The aim is a crystal among 10 crystals that contain oxygen whose band gap is 6.08 eV, within 0.20 eV. The band gap is obtained with PBE+D3 in SIESTA for one candidate after another. All calculations use crystal structures relaxed previously with PBE. For each candidate, the mean atomic mass is known in advance:

```
candidate      structure  mean atomic mass (u)
CaGa4O7             C2/c                  35.9
CsClO4             F-43m                  38.7
LuAl2GaO6             R3                  39.5
Si3SnO8             Immm                  27.6
SiO2                 I-4                  20.0
MgZn2O3           P6_3mc                  33.8
Na2Pb6BiSbO12        R-3                  82.4
SnSiO4           P-42_1m                  35.1
GeSnO4            I4_1md                  42.6
Si3SnO8             Imm2                  27.6
```

Earlier results for crystals that contain oxygen show that those with a higher mean atomic mass mostly have a smaller band gap. This trend guided the choice of candidates. For Na2Pb6BiSbO12, the first candidate, the band gap comes out as 1.04 eV. With the value too low, the next candidate is CaGa4O7, with a lower mean atomic mass (35.9 u). It yields 2.49 eV. The result falls short of the target. SiO2, whose mean atomic mass is lower at 20.0 u, follows and gives 6.14 eV. The crystal matches the target of 6.08 eV. The search ends after three runs.